Among 10 crystals that contain nickel, I'm looking for one whose Young's modulus comes to 159 GPa, within 5 GPa. Method: PBEsol in the unnamed code, one candidate per run.

Here is the volume per atom for each candidate, taken from earlier calculations.

| candidate | structure | volume per atom (Å³) |
|---|---|---|
| Ni3Sn2Sb | P6/mmm | 16.87 |
| Ti2NiS4 | C2/m | 15.27 |
| Al3NiCuRu | P4mm | 12.65 |
| Ni2SnBi | P-3m1 | 17.72 |
| GaNi | CsCl type | 11.86 |
| Al3NiCu | P3m1 | 13.94 |
| Ni2SiGe | Pmm2 | 12.05 |
| NiIrGe2 | Pmc2_1 | 14.28 |
| MnNi3 | Cu3Au type | 10.76 |
| GaNi9Ge2 | P-3m1 | 10.96 |

Past results on crystals that contain nickel point one way. A larger volume per atom usually comes with a lower Young's modulus, and that helps decide what to try.

The first run is for Al3NiCu: 215 GPa.

That's too high, so next is a crystal with a larger volume per atom: Ni3Sn2Sb, at 16.87 Å³. It gives 145 GPa.

Too low. Going to a smaller volume per atom, I picked Ti2NiS4 (15.27 Å³), which gives 161 GPa.

This result fits, so this crystal is the answer and the search ends.